The question is which of 8 crystals of the CsCl type that contain silver has a maximum zone-centre phonon frequency without LO shift of 122 cm⁻¹, within 5 cm⁻¹. The maximum zone-centre phonon frequency without LO shift is calculated with r2SCAN in VASP, one candidate after the other. Earlier calculations give the mean nearest-neighbour distance of every candidate. The values are listed below.

| candidate | mean nearest-neighbour distance (Å) |
|---|---|
| CdAg | 2.8983 |
| LaAg | 3.3033 |
| AgRu | 2.7095 |
| AgW | 2.7692 |
| YAg | 3.1393 |
| LiAg | 2.7237 |
| InAg | 2.9949 |
| ScAg | 2.9620 |

In earlier results for crystals of the CsCl type that contain silver, the mean nearest-neighbour distance and the maximum zone-centre phonon frequency without LO shift mostly move in opposite directions. A larger mean nearest-neighbour distance points to a lower maximum zone-centre phonon frequency without LO shift. This guides the search.

1. The first candidate is LiAg. Its maximum zone-centre phonon frequency without LO shift comes out as 352 cm⁻¹.
2. This is too high. So a crystal with a larger mean nearest-neighbour distance is next: LaAg, with 3.3033 Å. It gives 95 cm⁻¹.
3. This falls short. The next candidate, YAg, has a smaller mean nearest-neighbour distance of 3.1393 Å. Its result is 122 cm⁻¹.

The search is complete. This is the crystal it was looking for.